Aim of this experiment: find the biaxial strain in the (010) plane that brings the band gap of WMo3Se8 (Pmm2) to 1.02 eV (tolerance 0.01 eV). Method: r2SCAN+rVV10, as implemented in VASP. The runs can only be carried out at the following settings: -1.5, -0.75, 0, +0.75 and +1.5 %.

At 0 %, the first calculation gives 0.99 eV. The result lies below the target. Since one run gives no direction, we probe at -1.5 % and get 1.06 eV. A straight line through the last two runs reaches the target at about -0.64 %. The nearest available setting is -0.75 %, which gives 1.02 eV. The result is within the tolerance, which completes the search. In total we made three runs.